# Searching among crystals of space group P6_3/mmc for a target elastic constant C44

Using PBE in VASP 6.6.1, we compute the elastic constant C44 of 10 crystals of space group P6_3/mmc one by one until a candidate reaches 4.84 GPa within 1.00 GPa.

Earlier calculations provide the formation energy of each candidate, listed in the following table.

```
candidate,formation energy (eV/atom)
CaGa2P2,-0.689
AlInSe3,-0.556
LiBeAs,-0.446
LiBeBi,0.022
NaMgAs,-0.516
K3P,-0.224
Li3P,-0.720
LiBeSb,-0.173
RbLiS,-1.146
VCoP2,-0.670
```

The choice of candidates follows a trend seen in earlier results for crystals of space group P6_3/mmc. In these, a higher formation energy usually comes with a lower elastic constant C44.

1. Our first calculation, for Li3P, gives 25.08 GPa.
2. A higher formation energy should lower the result, so we calculate AlInSe3, with -0.556 eV/atom, and find 30.27 GPa.
3. Contrary to the rule of thumb, AlInSe3 takes the value further from the target. The formation energy evidently does not decide the outcome alone, and the search goes on. To bring the value down, we move to LiBeAs, which has a higher formation energy (-0.446 eV/atom). Its result is 17.18 GPa.
4. A straight line through the last two results puts the target at a formation energy of about -0.342 eV/atom. Of the remaining candidates, K3P comes closest (-0.224 eV/atom) and gives 5.10 GPa.

The crystal thus meets the target of 4.84 GPa, and no further candidate is needed.